We have 10 crystals that contain silicon and want one with an effective hole mass of 1.905 mₑ, within 0.100 mₑ. The effective hole mass is calculated for one candidate at a time, with GLLB-SC using GPAW. Before these calculations, the structures had been relaxed with another method, PBEsol.

Earlier calculations already give the band gap of each candidate, as listed in the table below.

```
candidate  structure  band gap (eV)
Si9Ge            I-4          1.014
Si2Ge3Sn      C222_1          0.765
Si3GeO8           C2          8.302
SiSnS4           I-4          3.838
Si5PbC6         P3m1          0.722
ZrSiO4      I4_1/amd          8.207
SiO2            Fddd          9.803
Hf3Si3N8          R3          4.918
Si3Ge3N8        R-3m          4.497
MgSiAs2       Pna2_1          2.515
```

For crystals that contain silicon, a larger band gap has mostly gone together with a larger effective hole mass in earlier results. We use this to decide which candidate to try.

First we calculate Si9Ge and obtain 0.231 mₑ. As the value falls short of the target, a crystal with a larger band gap is chosen next. This is ZrSiO4, at 8.207 eV, and the result is 1.959 mₑ. This matches the target within the tolerance, so this crystal is the one we were looking for.